Using MACE-MPA-0 in MACE, we look for the pressure at which the density of CoRuSi4 (R-3m) equals 5.7 g/cm³ to within 0.1 g/cm³. We can run the calculation at 0, 5, 10 and 20 GPa, and at no other setting.

Our starting point is 20 GPa, which gives 5.9 g/cm³. The result so far is too high, and pressure raises the density. On that basis the search continues with 10 GPa, which returns 5.7 g/cm³. This meets the target of 5.7 g/cm³ within the tolerance, so no further runs are needed.